Controlling the minimum direct gap of Sr2ScTaO6 (Pmm2) with the strain along [100] under uniaxial stress

The question here is at which strain along [100] under uniaxial stress the minimum direct gap of Sr2ScTaO6 (Pmm2) comes to 1.540 eV, to within 0.004 eV. Calculations with PBE in GPAW 26.7.0 are used to find it. For this question, results are available only for 0, +0.5, +1 and +1.5 %.

At 0 %, the first calculation yields 1.626 eV. Too high at the first, end-of-range setting. That leaves settings on one side only. The next, +0.5 %, gives 1.591 eV.

If we draw a straight line through the last two results, it meets the target near +1.23 %. We therefore run at +1 %, the closest available setting, and obtain 1.564 eV. Fitting a straight line to the last two points, we expect the target at roughly +1.44 %. The closest available choice, +1.5 %, yields 1.541 eV. This is within the tolerance, so the search ends here.